The search covers 15 crystals that contain phosphorus for an elastic constant C13 of 72.1 GPa ± 2.0 GPa. Each candidate is calculated separately with MACE-MPA-0 in MACE 0.3.16.

Earlier calculations provide the following volumes per atom for the candidates.

\begin{tabular}{lr}
\hline
candidate & volume per atom (Å³) \\
\hline
Cu4GeP10 (R3m) & 17.3 \\
Y4P2Se3 (P-6m2) & 27.4 \\
Al3Ga5As4P4 (R3m) & 22.2 \\
Ta6As5P (P-62m) & 17.0 \\
Ba2ZrHfP4 (P4mm) & 29.1 \\
Al3SbP2 (P3m1) & 23.2 \\
PbSbPO6 (P312) & 13.4 \\
Y4P2S3 (P-6m2) & 25.0 \\
Y4P2O3 (P-6m2) & 18.5 \\
CsV2P2 (I4/mmm) & 22.4 \\
In4SbAsP2 (R3m) & 29.6 \\
Al7As3P4 (R3m) & 21.8 \\
BaLiP (P-62m) & 25.6 \\
BPS4 (I-4) & 19.5 \\
In3SbAsP (P3m1) & 30.6 \\
\hline
\end{tabular}

Earlier results for crystals that contain phosphorus mostly pair a larger volume per atom with a lower elastic constant C13. The next candidate is chosen on that basis.

First run: BaLiP, giving 26.2 GPa. The result is below target. Next is Y4P2O3, with a smaller volume per atom of 18.5 Å³, giving 72.2 GPa. The result lies within the tolerance, so the search stops at this crystal.